In this section I look among 10 crystals that contain tantalum for one whose maximum zone-centre phonon frequency without LO shift is 407.62 cm⁻¹, to within 20.00 cm⁻¹. Each candidate was calculated in turn with PET-OMat-S, using UPET 0.3.1. Earlier calculations provide the bulk modulus of every candidate, and I collect them here.

```
candidate	structure	bulk modulus (GPa)
Ti2TaNi6Pt3	Pmm2	211.01
ZrTa2N3	P-6	269.09
TiTaSiGe	Cm	141.63
TaIr3O8	Cmmm	249.98
TaAlCoIr	P4mm	214.78
Ta3NbC4	C2/m	309.05
Ta2NbVSi2	P3m1	159.11
Hf5TaSi2C4	P-3m1	189.42
TiTaAg2	P4/mmm	125.06
TaCr2WN2	P4mm	305.11
```

To choose among the candidates, I rely on a trend seen in earlier results for crystals that contain tantalum: where the bulk modulus is higher, the maximum zone-centre phonon frequency without LO shift is mostly higher as well. The first candidate is TaIr3O8, with a maximum zone-centre phonon frequency without LO shift of 783.80 cm⁻¹. This is too high, so I turned to a crystal with a lower bulk modulus: TiTaAg2, whose bulk modulus is 125.06 GPa. It gives 204.98 cm⁻¹. The straight line through the previous two points meets the target at a bulk modulus near 168.79 GPa. I chose Ta2NbVSi2, at 159.11 GPa, as the nearest remaining candidate and found 419.32 cm⁻¹. That matches the target of 407.62 cm⁻¹, and the search among the crystals is complete.